Which of these 14 crystals that contain osmium has a density of 15.74 g/cm³, give or take 0.40 g/cm³? We go through them one by one, computing the density with PBE in VASP 6.6.1.

Each candidate's mean atomic mass is already available, as listed here:

| candidate | mean atomic mass (u) |
|---|---|
| GaOs3 (Cu3Au type) | 160 |
| NaOs2 (P-3m1) | 134 |
| SrOs4As12 (Im-3) | 103 |
| Os2Sn (P6/mmm) | 166 |
| LaOs3 (Cu3Au type) | 177 |
| RuOs2 (cubic Laves) | 161 |
| TiOs (NiAs type) | 119 |
| Cs2BaOs2 (P-3m1) | 157 |
| OsH4 (Cmmm) | 39 |
| RhOs (R-3m) | 147 |
| Os2N (Pn-3m) | 131 |
| Li3Os (P6_3/mmc) | 53 |
| Sr2Os (antifluorite) | 122 |
| Ti2OsC6 (Fm-3m) | 40 |

Among earlier results for crystals that contain osmium, those with a higher mean atomic mass mostly have a higher density, so that is what guides the choice here.

The first candidate is Cs2BaOs2, with a density of 5.83 g/cm³. We're below the target, so we pick LaOs3, whose mean atomic mass of 177 u is higher. That gives 16.52 g/cm³. A straight line through the last two results puts the target at a mean atomic mass of about 176 u. Among the candidates left, Os2Sn comes nearest with 166 u, and it gives 16.12 g/cm³. So this is the crystal we were looking for.